Matching a required minimum direct gap within crystals that contain indium

This memo covers a search through 10 crystals that contain indium for a minimum direct gap of 0.881 eV, with a tolerance of 0.060 eV. I run PBE calculations in FLEUR MaX-R8.1 on one candidate at a time. The crystal structures were relaxed beforehand with PBEsol. I start from the mean atomic mass, which is available for all candidates:

| candidate | structure | mean atomic mass (u) |
|---|---|---|
| ScInO3 | P6_3/mmc | 41.55 |
| AlInAs2 | R3m | 72.91 |
| VInCd2O6 | C2/m | 48.66 |
| Y3InN4 | I4/mmm | 54.70 |
| GaInN2 | P-4m2 | 53.14 |
| ScZnInC2 | P-4m2 | 49.84 |
| YAl2InN4 | P4/mmm | 39.21 |
| YAl2InN4 | P-42m | 39.21 |
| Al2Ga2InAs5 | I-4m2 | 68.28 |
| Sc2AlIn2N5 | R3m | 41.66 |

Earlier results for crystals that contain indium show that those with a higher mean atomic mass mostly have a smaller minimum direct gap. This relation guides the choice among the candidates. I began with Sc2AlIn2N5. Its minimum direct gap comes out as 1.596 eV. That is too high, so the next candidate should have a higher mean atomic mass. I chose Y3InN4, whose mean atomic mass is 54.70 u. It gives 0.899 eV. This crystal meets the criterion, so I stopped after two runs.